**Searching films that contain silicon for a target ionisation energy**

In this example we had 12 films that contain silicon and wanted to find one with an ionisation energy of 4.451 eV, within 0.100 eV. We calculated the ionisation energy with PBE in VASP, one candidate at a time. The structures used here came from an earlier relaxation with PBEsol. For each candidate, the band gap was available from earlier calculations, and we gathered these values into the table below.

| candidate | crystal structure | film | band gap (eV) |
|---|---|---|---|
| SrAl2Si2(11-20) | P-3m1 | 4.2 Å | 0.7 |
| MgSiO3(100) | C2/m | 20.7 Å | 3.3 |
| SiGe(110) | zinc blende | 15.7 Å, H-capped | 0.9 |
| SiGe5(100) | Imm2 | 6.0 Å, H-capped | 1.4 |
| SiC(10-10) | P6_3mc | 10.7 Å, H-capped | 2.6 |
| Si15Sb2N18(0001) | – | 7 Å, Sb at the surface | 1.5 |
| Si3Ge2Sn(11-20) | P3m1 | 6.0 Å, H-capped | 1.5 |
| Hf3Si2O10(001) | – | 8 Å, Si at the surface | 3.4 |
| Si2GeSn(11-20) | R3m | 8.2 Å, H-capped | 1.2 |
| SiGeO4(100) | Pmn2_1 | 7.0 Å | 1.1 |
| Hf3SiO8(010) | Cmmm | 9.9 Å | 2.2 |
| SrSiN2(010) | P2_1/c | 7.3 Å | 1.9 |

From earlier results we knew that, for films that contain silicon, the ionisation energy mostly rose with the band gap. So when we needed a higher ionisation energy, we looked at candidates with a larger band gap.

As the first candidate we took SiGeO4(100). The result was 6.905 eV. This was too high, so next we chose a crystal with a smaller band gap: SrAl2Si2(11-20), whose band gap is 0.7 eV. It gave 4.058 eV. A straight line through the last two results gave about 0.8 eV for the band gap we needed. The closest candidate still available was SiGe(110), at 0.9 eV, and it gave 4.420 eV. That was close enough, and we had found the crystal we were after.